This search determined the strain along [010] under uniaxial stress at which the volume per atom of TaNbW2Mo2 (Amm2) equalled 16.180 Å³ within 0.010 Å³, using PET-OMAD-S in UPET 0.3.1. The runs were restricted to the following settings: -2, -1, 0, +1 and +2 %.

A first calculation at +2 % yielded 16.230 Å³. It was known that stretching a crystal usually gives it more volume. As the value was too high, 0 % was chosen next, and it gave 16.127 Å³. From the last two runs, a linear estimate placed the target at roughly +1.0 %. The nearest setting available was +1 %, which gave 16.177 Å³. The target of 16.180 Å³ was thereby met within the tolerance, and the search ended after three runs.